Selecting among crystals of space group R-3m that contain nitrogen by density of states near the Fermi level

Here the aim is to find, among 11 crystals of space group R-3m that contain nitrogen, one with a density of states near the Fermi level of 0.154 states/eV per atom, within 0.030 states/eV per atom. The calculations use PBEsol in VASP 6.6.1 and cover one candidate at a time.

The table below lists the mean nearest-neighbour distance of each candidate. These values come from earlier calculations.

| candidate | mean nearest-neighbour distance (Å) |
|---|---|
| Zr4C3N | 2.301 |
| VMoN2 | 2.069 |
| W3N2 | 2.164 |
| VSnN2 | 2.172 |
| Hf2Mo3N5 | 2.179 |
| Zr2AlN | 2.432 |
| Zr4VN5 | 2.218 |
| GaBiN2 | 2.275 |
| Hf4VN5 | 2.196 |
| V2N | 1.976 |
| LiMoN2 | 2.090 |

Among crystals of space group R-3m that contain nitrogen, the mean nearest-neighbour distance and the density of states near the Fermi level mostly move in opposite directions. So a larger mean nearest-neighbour distance points to a lower density of states near the Fermi level. This guides the next choice.

The search starts with V2N. It gives 0.817 states/eV per atom. This lies above the target. A crystal with a larger mean nearest-neighbour distance is tried next: Zr4C3N, at 2.301 Å. The result is 0.168 states/eV per atom. The value is close enough to 0.154 states/eV per atom. This crystal is therefore the answer.